## BaZrS3 (Pnma): choice of biaxial strain in the (100) plane for a target density

At what biaxial strain in the (100) plane does the density of BaZrS3 (Pnma) reach 4.46 g/cm³, within 0.01 g/cm³? Calculations with PBEsol in the unnamed plane-wave code answer this. Only 0, +1, +2 and +3 % can be used as settings.

The first calculation is done at 0 %. It gives 4.58 g/cm³. A value that is too high calls for a change of setting. It is known that stretching a crystal usually lowers its density. This points to +1 %. With +1 %, the value is 4.55 g/cm³.

Not far enough yet. The next setting is +2 %, further in the same direction. It gives 4.51 g/cm³. A linear estimate from the last two runs puts the target near +3.2 %. The run is made at +3 %, the closest available setting. The result is 4.46 g/cm³. The result meets the target within the tolerance. No further runs are needed.